The question considered here is at which pressure the mean nearest-neighbour distance of FeNiBP (Pm) reaches 2.0376 Å, to within 0.0006 Å. It is answered by calculations with PBEsol in VASP. It should be understood that results can be obtained solely at 0, 2, 4, 6 and 8 GPa.

A first calculation at 0 GPa yields 2.0485 Å. The value obtained so far is too high. Since pressure usually brings the atoms closer together, the next run is made at 4 GPa, which gives 2.0421 Å. A straight line through the last two runs reaches the target at about 6.8 GPa. The nearest available setting is 6 GPa, which gives 2.0390 Å. Proceeding further in the same direction, the next run is made at 8 GPa. It gives 2.0359 Å. The target of 2.0376 Å lies between the results for the neighbouring settings 6 GPa and 8 GPa, but neither result is within the tolerance. The closer of the two is 6 GPa, with 2.0390 Å. A straight line between the two results reaches the target at about 6.9 GPa.